**Finding the pressure that sets the lattice parameter c of YNbO4 (P-4m2)**

At what pressure does the lattice parameter c of YNbO4 (P-4m2) reach 5.22 Å, to within 0.01 Å? We answer this with calculations using r2SCAN in VASP. Runs are available at 0, 5, 10, 15 and 20 GPa only, so the answer must be sought among these settings.

A first calculation at 0 GPa yields 5.39 Å. Our value is too high at this stage. Since pressure usually shortens the lattice parameters, the next setting to try is 10 GPa, and it gives 5.27 Å. A straight line through the last two runs reaches the target at about 14.2 GPa. The nearest available setting is 15 GPa, which gives 5.21 Å. That result is close enough to the target of 5.22 Å, and the search ends after three runs.